# Search over biaxial strain in the (0001) plane for a target band gap in W4TeSe7 (P3m1)

Task: find the biaxial strain in the (0001) plane at which the band gap of W4TeSe7 (P3m1) reaches 0.711 eV, within 0.008 eV. Calculations use PBE+D3(BJ) in VASP 6.6.1. No settings other than -1, 0, +1 and +2 % can be run.

Starting at +1 %, the result is 0.662 eV. Since the value is too low and one run does not show the trend, the next run is at -1 %. Result: 0.706 eV. This agrees with the target within tolerance, which ends the search.